Task: among 10 crystals of space group P1 that contain oxygen, find one whose band gap is 4.73 eV, within 0.20 eV. The band gap comes from PBE calculations in VASP, done one at a time.

The table below gives the mean atomic mass of each candidate, known in advance.

| candidate | mean atomic mass (u) |
|---|---|
| Ga2Ge2O3 | 47.53 |
| H9O4F | 6.58 |
| AlSbO3 | 39.35 |
| Zn3In4O | 83.93 |
| H4C6NClO2 | 11.25 |
| H22C6O5 | 5.28 |
| Al2O3 | 20.39 |
| Al2O | 23.32 |
| SiGeO4 | 27.45 |
| Be4Cd4Te5O3 | 73.23 |

For crystals of space group P1 that contain oxygen, earlier results show that the band gap is mostly smaller where the mean atomic mass is higher. This helps in choosing which candidate to try.

For a start, Ga2Ge2O3 is taken. Its band gap is 0.00 eV.

That is too low, so the next candidate has a lower mean atomic mass: H22C6O5, with 5.28 u. It gives 4.64 eV.

This is the crystal the search was aiming for.